Finding the strain along [001] under uniaxial stress that gives NaNO2 (Imm2) a chosen volume per atom

For NaNO2 (Imm2), we look for the strain along [001] under uniaxial stress that gives a volume per atom of 13.391 Å³, to within 0.010 Å³. Each run is a PBEsol calculation in VASP 6.6.1. Only the settings -1.6, -0.8, 0, +0.8 and +1.6 % are open to calculation, and no values in between can be tried.

We begin at 0 % and obtain 13.264 Å³.

So far the value is too low. Physics gives a clear hint here: stretching a crystal usually gives it more volume. Following that hint, we move to +0.8 % and obtain 13.329 Å³.

A straight line through the last two runs reaches the target at about +1.56 %. The nearest setting available is +1.6 %, which gives 13.395 Å³.

This result lies within the tolerance, which completes the search.